The elastic constant C33 of SiC (wurtzite) was to be brought to 602.8 GPa, within 5.0 GPa, by choice of the pressure. The runs used PBEsol in Quantum ESPRESSO. No runs were possible between or beyond the listed settings, which were 0, 5, 10 and 20 GPa.

The run at 0 GPa came first and gave 546.0 GPa.

After the first run at an extreme setting gave a value that was too low, the search was limited to settings on one side. The result for 10 GPa was 601.2 GPa. The result fell within the tolerance, and no further runs were needed.